Target: a mean nearest-neighbour distance of 2.743 Å for SnTeSe (single layer), within 0.004 Å. Setting: share of Se replaced by S. Method: MACE-MPA-0 in MACE. Calculations are available only at 0, 25, 50, 75 and 100 %.

The first run, at 25 %, gives 2.781 Å. The value lies above the target. A second run, at 0 %, gives 2.820 Å and shows the direction. A linear estimate from the last two runs gives about 49 %. We run at 50 %, the closest setting, and obtain 2.757 Å. The value moved the right way but not far enough. Going on to 75 % gives 2.744 Å. This value is close enough to 2.743 Å. The search is complete after four runs.